For SrSiO3 (cubic perovskite), we searched for the pressure that brings the lattice parameter a to 3.63 Å, allowing a deviation of 0.01 Å, using PBEsol as implemented in the unnamed plane-wave code. Runs are available at 0, 5, 10 and 15 GPa and at no other settings.

A first run at 0 GPa returns 3.65 Å. The value so far is too high. Since pressure usually shortens the lattice parameters, the next run moved to 10 GPa, which gave 3.60 Å. The linear estimate based on the last two runs is about 4.0 GPa. Running at 5 GPa, the nearest setting on offer, gives 3.63 Å. That result lies within the tolerance, and no further runs were needed. The search took three runs in total.